Which biaxial strain in the (001) plane gives AlInAsP (Pmm2) a density of 4.204 g/cm³, within 0.010 g/cm³? Calculations with PET-OMat-S in UPET settle this. Only -3, -1.5, 0, +1.5 and +3 % are available as settings for the runs.

Our first run uses 0 % and returns 4.142 g/cm³. With the value too low, we turn to −3 %, because stretching a crystal usually lowers its density. This run gives 4.273 g/cm³. A straight line through the last two points meets the target at roughly −1.4 %. At −1.5 %, the nearest setting, we get 4.205 g/cm³. That is within the tolerance, so no further runs are needed.